The aim is to find the strain along [110] under uniaxial stress at which the volume per atom of ZnAlCd (P4mm) reaches 18.09 Å³, within 0.01 Å³. This is determined by calculations with PBEsol in VASP 6.6.1. Calculations are available only at the following settings: -3, -2, -1 and 0 %.

The first run, at 0 %, gives 18.18 Å³. It is known that stretching a crystal usually gives it more volume. As the value was too high, the search moved to -1 %, and the result was 18.08 Å³. This meets the target within the tolerance. In total, two runs were needed. Interpolation between the runs gives about -0.90 % as the setting for exactly 18.09 Å³.